# Finding the share of P replaced by Te that gives Al2GaAs2P (Cm) the right lattice parameter b

To settle which share of P replaced by Te yields a lattice parameter b of 3.9515 Å for Al2GaAs2P (Cm), within 0.0020 Å, a series of r2SCAN+D3(BJ)-ATM calculations was run in the unnamed code. Runs are available at 0, 11.11, 16.67 and 25 % and at no other settings.

The search begins at 11.11 %, where the result is 3.9664 Å.

This result is above the target, and one run alone cannot show which way the setting should move, so the next run is made at 0 %, giving 3.9527 Å.

This is within the tolerance of the target value, so no further runs are needed.